Calculations with SevenNet-0+D3(BJ) in SevenNet 0.13.0 are used to find the biaxial strain in the (0001) plane at which the minimum optical phonon frequency of Al2O3 (R-3c) comes to 281 cm⁻¹, within 1 cm⁻¹. The available runs cover -0.8, 0, +0.8 and +1.6 % and nothing in between.

The search opens at +1.6 %, where the result is 277 cm⁻¹. With the first run at an extreme setting already falling short, the search can move in one direction only. It continues with +0.8 % and obtains 281 cm⁻¹. The value meets the target of 281 cm⁻¹ within the tolerance. The search is complete after two runs.